For HfCl4 (P2/c), the question is which biaxial strain in the (001) plane yields a volume per atom of 26.48 Å³, within 0.08 Å³. The answer is sought through PET-MAD-S 1.6+D3(BJ) calculations performed with UPET 0.3.1. The runs were restricted to -2, -1, 0, +1 and +2 %, and no other settings can be evaluated.

The run at 0 % returns 27.22 Å³. At this stage the result is too high. It is known that stretching a crystal usually gives it more volume. The search therefore moves to −1 %, where the value is 26.80 Å³. A linear estimate from the last two results places the target near −1.8 %. At −2 %, the closest setting available, the value is 26.43 Å³. The target is thereby reached within the tolerance, which ends the search after a total of three runs.